FeNi2Pt (R-3m): adjusting strain along [0001] under uniaxial stress to reach a chosen density

At which strain along [0001] under uniaxial stress does the density of FeNi2Pt (R-3m) come to 12.29 g/cm³, within 0.01 g/cm³? We answer this with SevenNet-l3i5 runs in SevenNet. We can run the calculations only at -1, -0.5, 0, +0.5 and +1 %.

We start at +0.5 % and get 12.20 g/cm³. The value so far is too low. Since stretching a crystal usually lowers its density, the next run moves to 0 %, which gives 12.23 g/cm³. A straight line through the last two runs reaches the target at about -1.00 %. The nearest available setting is -1 %, and it gives 12.29 g/cm³. This meets the target of 12.29 g/cm³, so no further runs are needed.